Crystals that contain tellurium: selection by mean nearest-neighbour distance

This section searches 10 crystals that contain tellurium for a crystal with a mean nearest-neighbour distance of 2.693 Å, allowing a deviation of 0.020 Å. Calculations with HSE06 in VASP 6.6.1 are carried out for one candidate after another. The following table gives the known mean atomic mass of every candidate.

| candidate | structure | mean atomic mass (u) |
|---|---|---|
| MgZn2BeTe4 | P3m1 | 84.31 |
| MgZn2Te3 | P3m1 | 89.64 |
| AlCd2AgTe4 | I-42m | 108.76 |
| Li3NbTe3Se | R3m | 71.94 |
| BaSrTe2 | R-3m | 120.04 |
| Ga4Te5Se | P1 | 99.59 |
| Zn6Te5S | P31m | 88.53 |
| Li2GeTe3 | Imm2 | 78.22 |
| CdAg2SiTe4 | I-42m | 108.33 |
| CdTe | rock salt | 120.00 |

Among crystals that contain tellurium, a higher mean atomic mass has mostly gone with a larger mean nearest-neighbour distance in earlier results, and the search makes use of this.

The first calculation is made for MgZn2BeTe4 and yields 2.598 Å.

The result lies below the target, so the search turns to MgZn2Te3, whose mean atomic mass of 89.64 u is higher. Its calculated value is 2.680 Å.

That result is within the tolerance, so this is the crystal that was sought.